This entry finds the biaxial strain in the (001) plane at which the c-axis product of resistivity and mean free path of LaH2 (fluorite) reaches 17.145 ×10⁻¹⁶ Ω m², within 0.030 ×10⁻¹⁶ Ω m². Calculations with r2SCAN in the unnamed code supply each value. Only the settings -1, -0.5, +0.5 and +1 % are available for this search.

The search begins at -0.5 %, which yields 17.468 ×10⁻¹⁶ Ω m². This is above the target. One run does not show which way to move, so a second run follows at -1 %. It gives 17.669 ×10⁻¹⁶ Ω m². A linear estimate from the last two runs puts the target near +0.30 %. The run at +0.5 %, the closest setting available, gives 17.127 ×10⁻¹⁶ Ω m². This result is close enough to 17.145 ×10⁻¹⁶ Ω m², and the search ends after three runs.